At which thickness of a film with (11-20) faces does the mean nearest-neighbour distance of MgCdSe2 (R3m) come to 2.548 Å, within 0.001 Å? Calculations with PET-MAD-S 1.6 in UPET are used to answer this. Only the settings 4.3, 6.5, 8.6 and 10.8 Å were available for the runs.

The first run, at 4.3 Å, gives 2.522 Å.

Starting at the edge of the range produced a result that was too low. The search therefore continues on the one remaining side with 8.6 Å, for which the calculation gives 2.548 Å. With this value inside the tolerance, the search stops after two runs.